**Locating the share of Co replaced by Cu at which CoPdO2 (R-3m) reaches a target density**

We want to find the share of Co replaced by Cu at which CoPdO2 (R-3m) has a density of 7.88 g/cm³, give or take 0.01 g/cm³. The runs use r2SCAN in VASP. Only the settings 0, 25, 50 and 75 % can be computed, and the search is restricted to these values.

A first run at 50 % yields 7.78 g/cm³. This is too low, and one run does not tell us which way to go, so a second run is made at 25 %. It gives 7.88 g/cm³. This is within the tolerance, so the search ends here.